Searching crystals of space group Pmm2 for a wanted band gap

Goal: a band gap of 0.865 eV, within 0.100 eV, among 10 crystals of space group Pmm2. The band gap comes from PBE calculations in GPAW 26.7.0, one candidate at a time. For each candidate, the table below lists the formation energy from earlier calculations.

| candidate | formation energy (eV/atom) |
|---|---|
| MgZnCd2Te3Se | −0.611 |
| AlGa2InSb4 | −0.152 |
| Fe3Cu5 | 0.118 |
| NaInSO | −1.126 |
| Ti3Zn | −0.030 |
| FeCo7 | 0.024 |
| BaZr2GeO6 | −2.808 |
| KScHf2O6 | −3.040 |
| Si3GeSn4 | 0.124 |
| MgZn2O3 | −1.812 |

Earlier results for crystals of space group Pmm2 show that those with a higher formation energy mostly have a smaller band gap. This guides the choice of the next candidate. FeCo7 is calculated first and gives 0.000 eV. Too low, so I pick MgZnCd2Te3Se, whose formation energy is lower at −0.611 eV/atom. Its result is 0.859 eV. That matches the target of 0.865 eV, and the search stops after two runs.